Tuning of the volume per atom of Sc2Al2InN5 (I4/mmm) by strain along [001] under uniaxial stress

At which strain along [001] under uniaxial stress does the volume per atom of Sc2Al2InN5 (I4/mmm) come to 10.47 Å³, within 0.01 Å³? This is answered by PBEsol calculations carried out in VASP 6.6.1. The settings available for runs are limited to -2, -1, 0, +1 and +2 %.

At 0 %, a value of 10.51 Å³ is obtained.

It is known that stretching a crystal usually gives it more volume. With the current value too high, -2 % was therefore chosen next, and 10.41 Å³ was obtained.

A straight line through the last two runs reaches the target at about -0.8 %. The nearest available setting is -1 %, which gives 10.46 Å³.

Since the target is reached within the tolerance, the search is complete.